The question was which of 12 crystals that contain phosphorus had a volume per atom of 16.3 Å³, within 0.4 Å³. We calculated the volume per atom one candidate at a time, with PBE in Quantum ESPRESSO 7.5. For each candidate, the mean atomic mass was known in advance. The table gives it.

<table>
<tr><th>candidate</th><th>mean atomic mass (u)</th></tr>
<tr><td>SrZnPF (P4/nmm)</td><td>51</td></tr>
<tr><td>LiZnP (half-Heusler)</td><td>34</td></tr>
<tr><td>Al4P3N (P-43m)</td><td>27</td></tr>
<tr><td>GaBSbP (Pmm2)</td><td>58</td></tr>
<tr><td>Al5GaP6 (Pmm2)</td><td>33</td></tr>
<tr><td>GaAuAsP (R3m)</td><td>93</td></tr>
<tr><td>YW6P4Cl4 (P-1)</td><td>97</td></tr>
<tr><td>MoP4 (C2/c)</td><td>44</td></tr>
<tr><td>InP (R-3m)</td><td>73</td></tr>
<tr><td>In2PCl (R-3m)</td><td>74</td></tr>
<tr><td>Ga8P3N5 (P3m1)</td><td>45</td></tr>
<tr><td>Ga2SbP (P-4m2)</td><td>73</td></tr>
</table>

Earlier results for crystals that contain phosphorus showed a pattern. Those with a higher mean atomic mass mostly had a larger volume per atom. This guided the choice. A first calculation on GaBSbP gave a volume per atom of 19.4 Å³. Above the target. A crystal with a lower mean atomic mass was needed. We took MoP4 (44 u), which gave 16.4 Å³. This was the crystal we were looking for. The search stopped.